The task: find, among 10 crystals that contain molybdenum, one with a density of 8.22 g/cm³, to within 0.20 g/cm³. Each candidate is calculated separately with PBEsol in VASP 6.6.1.

The mean atomic mass is already known for each candidate. The table lists it.

| candidate | mean atomic mass (u) |
|---|---|
| Hf2MoC2N (I4mm) | 82 |
| NbMoN2 (P321) | 54 |
| Ru5Mo (P-6m2) | 100 |
| VMo (CsCl type) | 73 |
| TiCr3Mo4N8 (P3m1) | 44 |
| NbMoCN (C2) | 54 |
| GaMo (P2_13) | 83 |
| WMoO6 (P4/mmm) | 47 |
| TaMo2 (CdI2 type) | 124 |
| NbMo3 (P4/mmm) | 95 |

Earlier results for crystals that contain molybdenum show that a higher mean atomic mass mostly goes with a higher density. This guides the choice.

For Hf2MoC2N, the first candidate, the density is 12.10 g/cm³.

Above the target. Next candidate: TiCr3Mo4N8, with a lower mean atomic mass of 44 u. Result: 8.00 g/cm³.

A straight line through the last two results puts the target at a mean atomic mass of about 46 u. Of the remaining candidates, WMoO6 comes nearest (47 u). It gives 5.69 g/cm³.

This is further from the target, not closer. So mean atomic mass does not explain everything. The search continues after WMoO6. Since the result is too low, we choose a crystal with a higher mean atomic mass. This is VMo, at 73 u. Its result is 8.70 g/cm³.

This is too high. So the next crystal should have a lower mean atomic mass. We take NbMoN2, with mean atomic mass 54 u. It gives 8.24 g/cm³.

This crystal meets the target of 8.22 g/cm³. The search ends after five runs.